Sc2AlGaB2N6 (Cm): uniaxial stress as a function of strain along [100] under uniaxial stress

Calculations with PBE, performed in VASP, were used to establish at which strain along [100] under uniaxial stress the uniaxial stress of Sc2AlGaB2N6 (Cm) came to −3.24 GPa within a tolerance of 0.40 GPa. The calculations were restricted to -2, -1, +1 and +2 %, and no other settings were available.

The initial setting was +2 %, for which 3.70 GPa was obtained.

The current value was too high, and because more stretching needs more tensile stress, the search turned to the side this implied. At −1 % the result was −1.72 GPa.

Drawing a straight line through the two most recent results gave an estimate of about −1.8 %. At −2 %, the nearest setting available, the value was −3.35 GPa.

The value was within the tolerance, so the search concluded after three runs.